# Search among crystals of space group P4/mbm for a target band gap

The target was a band gap of 1.549 eV, within 0.090 eV, among 10 crystals of space group P4/mbm. Calculations used LDA in SIESTA 5.4.2, one candidate at a time.

Each candidate's volume per atom, as obtained in earlier calculations, is given in the following table.

```
candidate,volume per atom (Å³)
SrZrO3,13.45
SrTiO3,11.52
GaTlTeSe,26.92
Sc2Ni2Sn,15.85
Ca2Au2Pb,23.47
AgNbO3,11.69
Sr2NbRuO6,12.13
NaTaO3,11.51
LiTaO3,10.96
Y3Au2,23.46
```

Among crystals of space group P4/mbm, a larger volume per atom had mostly gone with a smaller band gap in earlier results. The search used this as a guide, within crystals of space group P4/mbm only.

1. The first calculation, for Sr2NbRuO6, returned 0.000 eV.
2. The result lay below the target. The next candidate, LiTaO3, had a smaller volume per atom (10.96 Å³) and gave 2.260 eV.
3. A straight line through the last two results put the target at a volume per atom of about 11.33 Å³. Of the remaining candidates, NaTaO3 came nearest (11.51 Å³) and gave 2.188 eV.
4. Above target, so the search moved to a larger volume per atom: AgNbO3 (11.69 Å³) gave 0.667 eV.
5. Since the value fell short of the target, SrTiO3 was chosen for its smaller volume per atom of 11.52 Å³. Its result was 1.807 eV.

Across five runs, the closest result was 1.807 eV, obtained for SrTiO3. The search rule and these results indicated that the wanted crystal should have a volume per atom between 11.52 Å³ and 11.69 Å³. None of the untried candidates fell between these values, so the search ended without a match.